Matching a set value of elastic constant C11 in a screen of crystals of space group I-4 that contain oxygen

The aim was to identify, among 11 crystals of space group I-4 that contain oxygen, a crystal whose elastic constant C11 equals 380.91 GPa to within 10.00 GPa. Calculations at the PBEsol level were run with GPAW for one candidate at a time. Values of formation energy from earlier calculations are collected below for all candidates.

| candidate | formation energy (eV/atom) |
|---|---|
| Hf2SiGeO8 | -2.9040 |
| AlPO4 | -2.6225 |
| BSbO4 | -1.6780 |
| AlAsO4 | -1.9470 |
| SiGeSn2O8 | -1.8729 |
| YTaSiGeO8 | -2.7262 |
| BAsO4 | -1.7130 |
| AlNO4 | -1.1029 |
| BPO4 | -2.3489 |
| YTaSi2O8 | -2.9721 |
| YTaGe2O8 | -2.4783 |

Since, for crystals of space group I-4 that contain oxygen, a higher formation energy has mostly been accompanied by a lower elastic constant C11 in earlier results, candidates are chosen with this in view.

The first candidate was SiGeSn2O8, for which an elastic constant C11 of 356.10 GPa was obtained.

Since the last result was too low, a candidate with a lower formation energy was taken. For AlAsO4 (-1.9470 eV/atom), 54.25 GPa was obtained.

Contrary to the rule of thumb, the result for AlAsO4 departed from the target. The formation energy alone is thus insufficient as a guide, and the search was continued. A result below the target was obtained, so Hf2SiGeO8 was selected, having a lower formation energy of -2.9040 eV/atom. The calculation gave 436.91 GPa.

A linear estimate from the last two results placed the target at a formation energy of about -2.7639 eV/atom. The nearest candidate left was YTaSiGeO8 (-2.7262 eV/atom), which gave 379.70 GPa.

The target of 380.91 GPa is thus met within the tolerance, and the search is concluded after four runs.